**The share of Ni replaced by Pt at which Al5CoNi3Ru (Amm2) reaches a given formation energy**

Using PET-OMat-S in UPET, we look for the share of Ni replaced by Pt that gives Al5CoNi3Ru (Amm2) a formation energy of -0.79 eV/atom, within 0.01 eV/atom. Calculations are available only at the following settings: 0, 33.3, 66.7 and 100 %.

A first calculation at 0 % yields -0.65 eV/atom. The first run used a setting at one end of the available range, and its value came out too high. Only the settings on one side of it therefore remain, and the next is 33.3 %, which gives -0.72 eV/atom. A straight line through the last two runs reaches the target at about 67 %. The nearest setting available is 66.7 %, which gives -0.79 eV/atom. That is within the tolerance, and the search stops here.